In this part we want to find which of 14 crystals of four elements has a density of 5.804 g/cm³, within 0.200 g/cm³. The density is calculated for one candidate at a time with r2SCAN in VASP 6.6.1. The known mean atomic mass values of the candidates are these:

| candidate | mean atomic mass (u) |
|---|---|
| Na3ScCl4F2 (I4/mmm) | 29.37 |
| ZrSnPb2O6 (P4mm) | 72.03 |
| MgCu2GeSe4 (I-42m) | 67.49 |
| InGaZnO4 (R3m) | 44.85 |
| SrSc2HfO6 (R32) | 45.20 |
| AlIn3AsN3 (Pm) | 61.05 |
| ZrSi3Ge3C (P3m1) | 50.67 |
| Zr3Hf3AlSn (R-3) | 119.35 |
| AlIn5As5P (Pm) | 83.89 |
| Ga2AgAuS4 (I-4) | 71.57 |
| HfTa2Nb2C5 (R3m) | 78.63 |
| ZrTiPb2O6 (Amm2) | 64.95 |
| LaAl2Bi5O12 (Cm) | 71.49 |
| Ti4ZnPbC2 (P-6m2) | 61.01 |

Earlier results for crystals of four elements show that those with a higher mean atomic mass mostly have a higher density. We used this to guide which candidate to try. First we calculated ZrTiPb2O6: 7.881 g/cm³. This is higher than we want, so we went to SrSc2HfO6, whose mean atomic mass of 45.20 u is lower. We get 5.917 g/cm³. That is close enough, so this is the one.